Finding the biaxial strain in the (0001) plane at which Si3Ge3N8 (R3) reaches a target mean nearest-neighbour distance

At which biaxial strain in the (0001) plane does the mean nearest-neighbour distance of Si3Ge3N8 (R3) reach 1.7881 Å, within 0.0009 Å? We answer this with PBE calculations in Quantum ESPRESSO 7.5. Only a fixed set of settings can be used. These are 0, +0.75, +1.5 and +2.25 %.

We begin with +2.25 % and obtain 1.7945 Å.

With the value too high, and knowing that stretching a crystal usually moves its atoms apart, we choose +1.5 %. This run gives 1.7884 Å.

The value matches 1.7881 Å within the tolerance, and no further run is needed.